The aim here is to find the biaxial strain in the (001) plane at which the volume per atom of La3Al2FeO9 (P4/mmm) reaches 10.920 Å³, within 0.020 Å³. The calculations use PBEsol in VASP 6.6.1. The settings available for the runs were 0, +0.8, +1.6 and +2.4 %, and no others.

We start at 0 %, which gives 10.804 Å³. The value so far is too low. Since stretching a crystal usually gives it more volume, the next setting should lie on the side that corrects this, so we try +1.6 %, which gives 11.029 Å³. From the last two runs, a linear estimate gives about +0.82 %. We take the nearest available setting, +0.8 %, and obtain 10.916 Å³. The result is within the tolerance, so the search is complete after three runs in total.